Among 8 elemental crystals, find one with a bulk modulus of 60.4 GPa (tolerance 1.0 GPa). Calculations: PBEsol+D3(BJ) in GPAW, one candidate per run. The mean nearest-neighbour distance of every candidate is already known from previous calculations:

| candidate | structure | mean nearest-neighbour distance (Å) |
|---|---|---|
| Mg | fcc | 3.119 |
| Sb | Pm-3m | 3.011 |
| S | Pm-3m | 2.515 |
| Bi | Pm-3m | 3.176 |
| Sn | Pm-3m | 2.988 |
| Al | P6_3/mmc | 2.794 |
| Se | Pm-3m | 2.754 |
| Al | fcc | 2.806 |

Going by past results for elemental crystals, those with a larger mean nearest-neighbour distance mostly show a lower bulk modulus, and the candidate is chosen accordingly.

Starting with S: 102.5 GPa. Since the value is too high, the next candidate is Sn, whose mean nearest-neighbour distance is larger (2.988 Å). Result: 61.3 GPa. This crystal fits, so the search stops.